**Screening crystals that contain sulfur for a target Fermi velocity**

Goal: a Fermi velocity of 2.760 ×10⁵ m/s, within 0.200 ×10⁵ m/s, among 12 crystals that contain sulfur. One candidate per run, calculated with PBE in Elk. Before these calculations, each structure was relaxed with PBEsol. Candidates and their known mean atomic mass:

| candidate | mean atomic mass (u) |
|---|---|
| Zn2SeS (R-3m) | 60.45 |
| HgGeTeS (P4/mmm) | 108.22 |
| AuS (zinc blende) | 114.52 |
| GaCuS2 (P4/mmm) | 49.35 |
| GaCuSO (P3m1) | 45.33 |
| HgPbTeS (P4/mmm) | 141.86 |
| Zn2SeS (P4/mmm) | 60.45 |
| Ni2SeS (R-3m) | 57.10 |
| TiS (WC type) | 39.96 |
| GdS (rock salt) | 94.66 |
| MgHgS2 (P4/mmm) | 72.25 |
| AuS (rock salt) | 114.52 |

Earlier results for crystals that contain sulfur indicate that those with a higher mean atomic mass mostly have a higher Fermi velocity, and the search uses this. AuS (rock salt) comes first and gives 10.247 ×10⁵ m/s. This is too high, so the next candidate has a lower mean atomic mass: TiS (WC type), with 39.96 u. It gives 2.528 ×10⁵ m/s. A straight line through the last two results puts the target at a mean atomic mass of about 42.20 u. Of the remaining candidates, GaCuSO comes nearest (45.33 u) and gives 3.787 ×10⁵ m/s. The search ended without a match. Based on the results so far and the search rule, the wanted crystal should have a mean atomic mass between 39.96 u and 45.33 u, but no untried candidate falls in that range. The closest result was that of TiS (WC type), at 2.528 ×10⁵ m/s.